Finding the pressure that gives ZrTaSiGe (Pmm2) a target lattice parameter b

For ZrTaSiGe (Pmm2), the lattice parameter b should come to 7.584 Å, within 0.020 Å. Calculations with PET-OMAD-S in UPET 0.3.1 determine the pressure needed. Calculations are available only at the following settings: 0, 4, 8 and 16 GPa.

The search begins at 8 GPa, with a result of 7.543 Å. The value so far is too low. Since pressure usually shortens the lattice parameters, the next run moves to 4 GPa, which gives 7.626 Å. No available setting reaches the tolerance. The results for 4 GPa and 8 GPa, which are neighbours, lie on either side of the target of 7.584 Å. Choosing the closer one gives 8 GPa with 7.543 Å. On a straight line between them the target lies at about 6.0 GPa.